### Setting the share of S replaced by Se for a target lattice parameter c in Sb2As2Te3S3 (C2/m)

The task is to find the share of S replaced by Se at which Sb2As2Te3S3 (C2/m) has a lattice parameter c of 9.7068 Å, within 0.0080 Å. Calculations with PET-OMat-S+D3(BJ), run in UPET, provide the answer. The available runs cover 0, 33.3, 66.7, 83.3 and 100 % and nothing in between.

A first run at 83.3 % returns 9.6784 Å. This falls short of the target, but with only one result the direction is unclear. A second run at 66.7 % gives 9.6430 Å.

A linear estimate based on the last two runs lands at about 97 %, so the next run uses 100 %, the nearest available setting. It gives 9.7073 Å. This result falls inside the tolerance, and the search stops here.